At which biaxial strain in its plane does MgZnAsCl (single layer) attain a band gap of 0.820 eV within 0.004 eV? I address this question with PBE in Quantum ESPRESSO 7.5. I could only run calculations at -0.5, 0, +0.5 and +1 %, so the answer is restricted to these settings.

I begin at -0.5 %, where I find 0.734 eV. I began at an extreme of the setting range and obtained a value below the target. That left settings on one side only, and I continued with +0.5 %, which yielded 0.793 eV. A linear estimate from the last two points gives about +0.96 %. I therefore run at +1 %, the nearest available setting, and get 0.818 eV. This matches the target of 0.820 eV within the tolerance, so I stopped the search after three runs.